**Maximum atomic spin moment of MnCo4Ni3 (P-4m2) as a function of share of Co replaced by Fe**

The maximum atomic spin moment of MnCo4Ni3 (P-4m2) depends on the share of Co replaced by Fe. The setting at which it reaches 2.803 μB, within 0.010 μB, is located here by calculations with PBEsol in GPAW. Only the settings 0, 6.25, 12.5 and 25 % are accessible to calculation.

At 6.25 %, the starting point, the result is 2.859 μB. This is too high. Since a single run does not show in which direction to proceed, a second run is made at 12.5 %. It gives 2.803 μB. At 12.5 % the result, 2.803 μB, is within the required tolerance. The search is complete after two runs.